We search 9 crystals of the WC type for a maximum zone-centre phonon frequency without LO shift of 232.67 cm⁻¹ within 10.00 cm⁻¹, running LDA in the unnamed code on one candidate after another.

We already know the mean nearest-neighbour distance of each candidate from earlier calculations, listed here.

| candidate | mean nearest-neighbour distance (Å) |
|---|---|
| MgZn | 2.788 |
| NbCu | 2.701 |
| AlCu | 2.536 |
| TaCu | 2.733 |
| TaC | 2.242 |
| MoP | 2.426 |
| WC | 2.179 |
| MoSb | 2.693 |
| TiCu | 2.606 |

The choice draws on earlier results for crystals of the WC type: where the mean nearest-neighbour distance is larger, the maximum zone-centre phonon frequency without LO shift is mostly lower.

We start with TaC, which gives 534.64 cm⁻¹. To bring the value down, we pick a crystal with a larger mean nearest-neighbour distance, MoSb at 2.693 Å. It gives 261.29 cm⁻¹. The linear estimate from the last two results points to a mean nearest-neighbour distance near 2.740 Å. We take TaCu (2.733 Å), the nearest of those left, and get 221.18 cm⁻¹. A linear estimate places the target at about 2.722 Å in mean nearest-neighbour distance, so we run NbCu, whose mean nearest-neighbour distance of 2.701 Å is nearest. The result is 237.25 cm⁻¹. This crystal fits the target of 232.67 cm⁻¹, and the search stops here.